**Dependence of the in-plane stress of Al2O3 (R-3c) on biaxial strain in the (0001) plane**

The biaxial strain in the (0001) plane at which the in-plane stress of Al2O3 (R-3c) reaches -5.84 GPa, within 1.00 GPa, is sought by calculations with rigid-ion Morse in LAMMPS 22 Jul 2025. Runs are possible only at the following settings: -2, -1, +1 and +2 %.

The initial calculation is performed at +2 % and yields 11.10 GPa.

The value obtained so far is too high. Since more stretching needs more tensile stress, +1 % was run next, and 5.74 GPa was obtained.

By linear estimate, the target should be reached at about -1.2 %. The next run is therefore made at -1 %, which gives -6.18 GPa.

This lies within the tolerance of the target, and the search is stopped here.